We looked for the pressure at which the density of ZnBe2Al2Ni (Pm) comes to 4.581 g/cm³, allowing a tolerance of 0.020 g/cm³. Each run used MACE-MPA-0 in MACE. Calculations are available only at the following settings: 0, 4, 8 and 12 GPa.

A first calculation at 0 GPa yields 4.124 g/cm³.

The value so far is too low. Since pressure raises the density, the next setting to try is 4 GPa, which gives 4.303 g/cm³.

From the last two runs, a linear estimate places the target at about 10.2 GPa. At 12 GPa, the closest available setting, the result is 4.577 g/cm³.

At 12 GPa the result is 4.577 g/cm³, close enough to 4.581 g/cm³. The search took three runs.